**Finding the strain along [0001] under uniaxial stress that gives CoSnO3 (R-3) a chosen density**

We want to find the strain along [0001] under uniaxial stress at which CoSnO3 (R-3) has a density of 6.607 g/cm³, give or take 0.007 g/cm³. To get there we run r2SCAN calculations in VASP. The list of possible settings is short: -3, -2, -1 and 0 %. Nothing outside that list can be run.

The first run is at -1 %, and it gives 6.623 g/cm³.

The result is too high. It helps to recall that stretching a crystal usually lowers its density. Following that, we try 0 %, which gives 6.588 g/cm³.

No setting hits the target here. The neighbours -1 % and 0 % bracket 6.607 g/cm³, yet both miss by more than the tolerance. The nearest result comes from -1 %, at 6.623 g/cm³, and a straight line between the two puts the crossing near -0.5 %.